The aim is to find the pressure at which V3Sn (P6_3/mmc) reaches a mean nearest-neighbour distance of 2.5364 Å, to within 0.0020 Å. We use LDA calculations, run in CP2K. Calculations are only available at the following settings: 0, 2, 4 and 8 GPa.

The starting point is 0 GPa, with a result of 2.5491 Å.

The value so far is too high. Since pressure usually brings the atoms closer together, the next setting to try is 2 GPa, which gave 2.5444 Å.

Following a straight line through the last two runs, the target falls at about 5.4 GPa. So the next run is at 4 GPa, the nearest available setting, giving 2.5402 Å.

The last step helped but did not go far enough, so we move on to 8 GPa. The result there is 2.5305 Å.

This one does not resolve. The target, 2.5364 Å, falls between the results for the neighbouring settings 4 GPa and 8 GPa, and both are outside the tolerance. 4 GPa is the closer of the two, giving 2.5402 Å. A straight-line estimate places the target at about 5.6 GPa.